The question is which of 11 crystals of space group Pmmm that contain lead has a mean nearest-neighbour distance of 2.941 Å, within 0.050 Å. We calculate the mean nearest-neighbour distance with PET-OMAD-S in UPET, one candidate at a time.

The candidates and their known mean atomic mass are listed in the table.

| candidate | mean atomic mass (u) |
|---|---|
| Pt3PbS4 | 115.09 |
| Cs2Pb2Br3Cl3 | 102.63 |
| SrSiGePbO6 | 49.15 |
| SnPb3Se2S2 | 120.30 |
| Ti2CdPb | 103.84 |
| Pb6Te3SeS2 | 147.42 |
| LiLaPbP2 | 83.00 |
| SiGePb2O8 | 53.59 |
| LiAlPbAs2 | 78.19 |
| CsPbI2Cl | 125.87 |
| CsPbI2Br | 134.76 |

For crystals of space group Pmmm that contain lead, previous results suggest that the mean atomic mass and the mean nearest-neighbour distance tend to rise together: a higher mean atomic mass mostly means a larger mean nearest-neighbour distance. The search makes use of this.

1. A first run for Pb6Te3SeS2 yields 3.097 Å.
2. Too high. We therefore moved to a lower mean atomic mass and took CsPbI2Br, with 134.76 u. It yields 3.273 Å.
3. Against the rule of thumb, CsPbI2Br takes us further from the target. Clearly the mean atomic mass is not the only factor. Since the value is too high, we picked Ti2CdPb, which has a lower mean atomic mass of 103.84 u. The result is 2.951 Å.

With this value inside the tolerance, the search is complete and this crystal is the answer.